### Finding the biaxial strain in the (0001) plane that gives MoSe2 (P6_3/mmc) a chosen mean nearest-neighbour distance

At what biaxial strain in the (0001) plane does the mean nearest-neighbour distance of MoSe2 (P6_3/mmc) come to 2.538 Å, give or take 0.002 Å? This search answers the question with CHGNet 0.3.0+D3(BJ) calculations run in the chgnet package. Runs are available at -2.4, -1.2, 0, +1.2 and +2.4 % and at no other settings.

A first calculation at -1.2 % returns 2.526 Å. The value obtained so far is too low. Since stretching a crystal usually moves its atoms apart, the next run uses +1.2 %, which gives 2.541 Å. The target lies between the results at -1.2 % and +1.2 %, so the next run is at 0 %, between them. It gives 2.533 Å. Since 0 % and +1.2 % are neighbours among the available settings and the target of 2.538 Å lies between their results, there is nothing further to try. Neither result is within the tolerance. The nearer one belongs to +1.2 %, at 2.541 Å. Interpolating linearly between them, the target would be met at roughly +0.7 %.

All runs discussed so far are collected in the following table, in the order they were carried out.

```
strain (%)  mean nearest-neighbour distance (Å)
-1.2                                      2.526
1.2                                       2.541
0                                         2.533
```